## Screening crystals that contain indium by effective hole mass

Among 9 crystals that contain indium, one with an effective hole mass of 0.171 mₑ (tolerance 0.010 mₑ) is sought. Each candidate is calculated separately, PBE in GPAW 26.7.0. Known band gaps of the candidates, from earlier calculations:

```json
[
  {"candidate": "Al5InP6 (Cm)", "band gap (eV)": 1.760},
  {"candidate": "CrInO3 (Pna2_1)", "band gap (eV)": 0.487},
  {"candidate": "Al2Ga2InAs5 (Imm2)", "band gap (eV)": 0.435},
  {"candidate": "Y2InN3 (I4/mmm)", "band gap (eV)": 0.829},
  {"candidate": "AlGaInAs3 (Imm2)", "band gap (eV)": 0.297},
  {"candidate": "Al5GaInAs7 (Cm)", "band gap (eV)": 1.061},
  {"candidate": "Ga2InN3 (I-4m2)", "band gap (eV)": 0.520},
  {"candidate": "Al5InAsP5 (R3)", "band gap (eV)": 1.864},
  {"candidate": "AlIn2As2P (I-4m2)", "band gap (eV)": 0.473}
]
```

Among crystals that contain indium, a larger band gap has mostly gone with a larger effective hole mass in earlier results. The search uses this to pick candidates. The first candidate is Al5GaInAs7. Its effective hole mass comes out as 0.184 mₑ. To bring the value down, Y2InN3 is chosen for its smaller band gap (0.829 eV). Result: 0.370 mₑ. The result for Y2InN3 moved away from the target, against the rule of thumb. Band gap is not all that counts. The search continues. To bring the value down, Ga2InN3 is chosen for its smaller band gap (0.520 eV). Result: 0.169 mₑ. That is within the tolerance around the target of 0.171 mₑ, so this crystal is the answer. The search took three runs.